Finding the pressure at which BP (wurtzite) reaches a set lattice parameter c

For BP (wurtzite), find the pressure at which the lattice parameter c comes to 5.19 Å within 0.01 Å. Each run is a calculation with LDA in GPAW 26.7.0. Results can be obtained for 0, 1.5, 3 and 6 GPa, and for no other settings.

Run one is made at 0 GPa and gives 5.24 Å.

Here the value is too high. It is known that pressure usually shortens the lattice parameters, so 1.5 GPa is chosen next. The run gives 5.23 Å.

A straight line through the last two runs reaches the target at about 7.5 GPa. The nearest available setting is 6 GPa, which gives 5.19 Å.

Since this lies within the tolerance of the target value, no further runs are needed.